# The longitudinal speed of sound of SiO2 (I-42d) as a function of biaxial strain in the (110) plane: locating a target value

The aim here is to find the biaxial strain in the (110) plane at which the longitudinal speed of sound of SiO2 (I-42d) comes to 5.263 km/s, within 0.020 km/s. Each step is a PBEsol calculation run in Quantum ESPRESSO. Calculations are available only at -4.5, -3, -1.5 and 0 %, so the answer has to be one of these settings.

We begin at 0 % and obtain 5.319 km/s. Starting from the end of the range gave a value that was too high. That leaves settings on one side only. With -3 % the result is 5.139 km/s. Drawing a straight line through the last two results, we expect the target near -0.9 %. We therefore run at -1.5 %, the closest available setting, and obtain 5.233 km/s. The results for the adjacent settings -1.5 % and 0 % straddle 5.263 km/s, and neither is close enough. Of the two, -1.5 % is nearer, giving 5.233 km/s. Drawing a straight line between the two results, one would expect to reach the target at about -1.0 %.